**Setting the density of ScTi3C4 (Cmmm) by adjusting the biaxial strain in the (010) plane**

The aim is to find the biaxial strain in the (010) plane giving ScTi3C4 (Cmmm) a density of 4.607 g/cm³, accurate to 0.020 g/cm³. Each run is a PBEsol calculation in Quantum ESPRESSO. Any answer must be taken from the settings that can actually be run, which are -3, -1.5, 0, +1.5 and +3 %.

A first calculation at +3 % yields 4.505 g/cm³. As stretching a crystal usually lowers its density, and the result so far is too low, +1.5 % is tried next. It yields 4.609 g/cm³. That is within the tolerance, and the search is complete.